A density of 3.178 g/cm³, to within 0.200 g/cm³, is sought among 13 crystals of space group P4/mmm that contain oxygen. Each candidate in turn is calculated with PBE in VASP 6.6.1.

The search is guided by the mean atomic mass, known for all candidates and given below.

| candidate | mean atomic mass (u) |
|---|---|
| CaAlO4 | 22 |
| Bi3SbO3 | 114 |
| ZrPb2O3 | 92 |
| Mg5TlO4 | 39 |
| PdTeSe2O | 82 |
| LiHf2O2 | 79 |
| TiPbO4 | 53 |
| Ga2CdO3 | 50 |
| Mg3Te2O | 57 |
| CeHf3O8 | 67 |
| BePd3O4 | 49 |
| ZnGa2O2 | 47 |
| HfO3 | 57 |

Earlier results for crystals of space group P4/mmm that contain oxygen show that those with a higher mean atomic mass mostly have a higher density. This trend, which holds for crystals of space group P4/mmm that contain oxygen, guides the choice of candidates.

1. The search starts with Ga2CdO3, which gives 6.991 g/cm³.
2. Too high, so the search moves to a lower mean atomic mass. CaAlO4, at 22 u, yields 3.244 g/cm³.

This is the crystal sought, as its value is close enough to 3.178 g/cm³.